Question: at which strain along [0001] under uniaxial stress does the mean nearest-neighbour distance of GaIn2SbAs2 (P3m1) come to 2.6196 Å, within 0.0010 Å? I answer it with PBEsol calculations in VASP. Runs are possible at -1.6, -0.8, 0, +0.8 and +1.6 % only.

The first run, at 0 %, gives 2.6146 Å. I need to correct a value that is too low. Given that stretching a crystal usually moves its atoms apart, the setting to try is +1.6 %. It yields 2.6247 Å. The last two points, joined by a straight line, put the target near +0.79 %. Closest available: +0.8 %. It gives 2.6196 Å. This result is within the tolerance, so no further runs are needed.